Target: a density of 6.943 g/cm³ for ZnHgTeSe (R3m), within 0.010 g/cm³. Setting varied: biaxial strain in the (10-10) plane. Method: r2SCAN in GPAW 26.7.0. For this question, the choice is limited to -3, -2, -1 and 0 %, since those are the only settings at which runs are possible.

A first calculation at 0 % returns 6.801 g/cm³. At this point the result is too low. It is known that stretching a crystal usually lowers its density. Following that, the next run uses -1 %, and the value there is 6.873 g/cm³.

From a linear estimate through the last two points, the target should be reached at roughly -2.0 %. Running at the nearest setting, -2 %, gives 6.947 g/cm³. This is acceptably close to the target of 6.943 g/cm³, so the search is complete.